## Adjustment of the biaxial strain in the (0001) plane for a chosen in-plane stress of Al5As4P (R3m)

To find the biaxial strain in the (0001) plane that gives Al5As4P (R3m) an in-plane stress of -1.6 GPa within 0.2 GPa, I ran a series of PET-OMat-S calculations with UPET 0.3.1. Only a fixed set of settings could be run, namely -1, -0.5, +0.5 and +1 %.

A first run at +1 % resulted in 1.5 GPa. The last result was too high, and because more stretching needs more tensile stress, the following run used +0.5 %. It returned 0.8 GPa. The last two runs, joined by a straight line, point to about -1.21 %. I therefore calculated at -1 % and obtained -1.6 GPa. With this value inside the tolerance, I ended the search, having made three runs.